The aim of this part is to find the biaxial strain in its plane at which the mean nearest-neighbour distance of GeS (single layer) reaches 2.4203 Å, to within 0.0005 Å, using PBE calculations in Quantum ESPRESSO 7.5. Only the settings -2.4, -1.2, 0, +1.2 and +2.4 % were available for the runs.

The first run, at -2.4 %, gives 2.4281 Å.

Run one used an end setting and came out too high. That leaves settings on one side only. Next is 0 %, which gives 2.4231 Å.

According to a straight line through the last two points, the target lies at about +1.3 %. The nearest setting that can be used is +1.2 %, which gives 2.4206 Å.

This value is sufficiently close to the target, and so no further runs were needed.